Finding the thickness of a film with (11-20) faces that gives TiNbCN (R3m) a prescribed surface energy

For TiNbCN (R3m), the surface energy depends on the thickness of a film with (11-20) faces. The aim is to find the setting that gives 2.430 J/m² within a tolerance of 0.010 J/m², and SevenNet-0 calculations in SevenNet 0.13.0 are used for this. It is assumed that runs are possible at 4.6, 6.1, 7.6 and 9.2 Å and at no other settings.

At 9.2 Å, the calculation yields 2.394 J/m². At the first setting, which lies at one end of those available, the value is too low. It follows that the next candidate is 7.6 Å. This run gives 2.396 J/m².

As the previous step was correct in direction but short of the target, the next run is made at 6.1 Å, giving 2.432 J/m². The result agrees with the target within the tolerance, so the search is stopped after three runs.